The question here is which of 9 crystals of four elements has a volume per atom of 13.701 Å³, within 0.600 Å³. The volume per atom is calculated with revTPSS in VASP, for one candidate at a time.

The mean atomic mass is already known for every candidate and is listed in the table below.

```
candidate            mean atomic mass (u)
BaZr2PbO6 (Amm2)                       62
Ba2ZnTeO6 (Fm-3m)                      56
Y2Sc3AlN6 (Cm)                         35
Na2NbBiO6 (Fm-3m)                      44
ZnPbTeSe (P3m1)                       120
Nb4Fe4SbAs3 (P-43m)                    78
GaIn2As2P (I-4m2)                      80
LaScAl2O6 (Imm2)                       33
BaZrAl2O6 (I-42m)                      38
```

The candidates are chosen with a rule drawn from earlier results for crystals of four elements, in which those with a higher mean atomic mass have mostly shown a larger volume per atom.

The search starts with BaZrAl2O6, and the result is 10.775 Å³. As the last result is too low, we move to Na2NbBiO6, whose mean atomic mass is higher at 44 u, and obtain 13.589 Å³. With this value inside the tolerance, the crystal in question has been found.